Finding the biaxial strain in the (001) plane at which MgZn2O3 (I-4m2) reaches a target minimum optical phonon frequency

At what biaxial strain in the (001) plane does MgZn2O3 (I-4m2) reach a minimum optical phonon frequency of 120 cm⁻¹, within 1 cm⁻¹? Calculations with SevenNet-l3i5 in SevenNet 0.13.0 can answer that, as follows. Runs can be set up at -2.4, -1.2, 0, +1.2 and +2.4 %, but not at any setting other than these.

Starting at 0 %, the calculation gives 118 cm⁻¹. Too low so far. To see which way the value moves, a second run at +2.4 % is needed, and it gives 124 cm⁻¹. From a straight line through the two most recent results, the target should be at about +0.8 %. The run at +1.2 %, as close as possible to that, gives 121 cm⁻¹. That counts as a match for the target, and the search is finished after three runs.